# Adjusting pressure to reach a target band gap in Bi2S2O (P4/nmm)

At which pressure does the band gap of Bi2S2O (P4/nmm) come to 0.73 eV, to within 0.01 eV? This question is addressed through LDA calculations carried out in SIESTA. Prior to these calculations, the crystal structures had been relaxed with HSE06+D3. The available settings are limited to 0, 2, 4 and 8 GPa, and calculations at intermediate values are not possible.

The initial run was made at 0 GPa and produced 0.81 eV. The first run used the setting at one end of the range, and its value came out too high. That leaves only the settings on one side, so 4 GPa is tried next. It gives 0.73 eV. The result is within the tolerance, so no further runs are required.